Screening crystals that contain bismuth for a target mean nearest-neighbour distance

Using UPET 0.3.1 with PET-OMAD-S, I determine which of 12 crystals that contain bismuth has a mean nearest-neighbour distance of 1.977 Å, to within 0.050 Å, by calculating one candidate after another. The candidates and their known mean atomic masses:

| candidate | mean atomic mass (u) |
|---|---|
| InGeBiSe4 (I-4m2) | 101.8 |
| TaNbBi2 (Pc) | 173.0 |
| PbBi (P4/mmm) | 208.1 |
| Bi3Sb (R3m) | 187.2 |
| Sr2Hf2Pb2Bi (Cc) | 165.1 |
| Li3BiTe4 (I-42m) | 92.5 |
| Na3BiSe4 (Cmmm) | 74.2 |
| BiS (rock salt) | 120.5 |
| K3Bi2 (C2/c) | 107.1 |
| LiHf2BiO6 (P4/mmm) | 66.9 |
| CaZrBi2 (R-3m) | 137.3 |
| SrBiAsO6 (P312) | 51.9 |

Guide for the search: among crystals that contain bismuth, earlier results show that a higher mean atomic mass mostly comes with a larger mean nearest-neighbour distance.

I start with Li3BiTe4. Its mean nearest-neighbour distance comes out as 2.703 Å. Too high. The next candidate has a lower mean atomic mass: SrBiAsO6 (51.9 u). The result is 1.978 Å. This is the crystal sought. The search is complete.